The aim is a volume per atom of 14.054 Å³ for TaNbO5 (Pmn2_1), within 0.050 Å³. The biaxial strain in the (001) plane required is searched for with LDA in VASP 6.6.1. No settings other than -3, -1.5, 0, +1.5 and +3 % were considered in the runs.

A first run at 0 % gives 13.584 Å³. The result is too low, and stretching a crystal usually gives it more volume. The next setting is therefore +1.5 %, for which 13.817 Å³ is obtained. From the last two runs, a straight line suggests about +3.0 %. The closest setting available is +3 %, which yields 14.060 Å³. The target is thus met within the tolerance after three runs.

The complete sequence of runs is given in the table below.

\begin{tabular}{lr}
\hline
strain (\%) & volume per atom (Å³) \\
\hline
0 & 13.584 \\
1.5 & 13.817 \\
3 & 14.060 \\
\hline
\end{tabular}